The aim is to find the biaxial strain in the (001) plane at which Si3GeO8 (Immm) has a band gap of 5.422 eV (tolerance 0.030 eV). Calculations were run with mBJ in VASP 6.6.1. Before these calculations, all geometries had been optimised using PBEsol. The available settings are limited to 0, +0.75, +1.5 and +2.25 %.

The first run, at 0 %, gives 5.604 eV. The first run used a setting at one end of the available range, and its value was too high. Only settings on one side therefore remain, and the next is +0.75 %, which gives 5.419 eV. The result at +0.75 %, 5.419 eV, is within tolerance. In total, two runs were needed.